### Finding a target electron mean free path at 300 K among crystals of space group I4/mcm

Among 12 crystals of space group I4/mcm, we look for an electron mean free path at 300 K of 11.1 nm. A deviation of up to 0.5 nm is accepted. Candidates are calculated one by one with PBEsol, using the unnamed code. Each candidate's Drude plasma energy has been calculated before. The values are listed below.

```
candidate  Drude plasma energy (eV)
Ta2Ni                           3.9
In2Rh                           6.6
In2Ir                           6.3
Hf2Ni                           2.3
In2Ag                           8.1
CoSn2                           4.5
In2Pt                           6.6
Al2Cu                           8.8
Ta2Co                           3.7
Na2Au                           5.9
In2Co                           5.4
Hf2Si                           3.6
```

In crystals of space group I4/mcm, Drude plasma energy and electron mean free path at 300 K mostly rise together: a higher Drude plasma energy goes with a longer electron mean free path at 300 K. Earlier results show this, and we use it here.

We start with Hf2Si. The result is 9.3 nm. Below the target. Next candidate: Ta2Ni, with a higher Drude plasma energy of 3.9 eV. Result: 2.5 nm. This is further from the target, not closer. So Drude plasma energy does not explain everything. The search continues after Ta2Ni. Since the result is too low, we choose a crystal with a higher Drude plasma energy. This is Na2Au, at 5.9 eV. Its result is 34.0 nm. From a straight line through the two most recent points, a Drude plasma energy of about 4.4 eV is expected to meet the target. Among those left, CoSn2 (4.5 eV) is nearest, and its result is 11.3 nm. The result is within the tolerance of the target. We have found the crystal.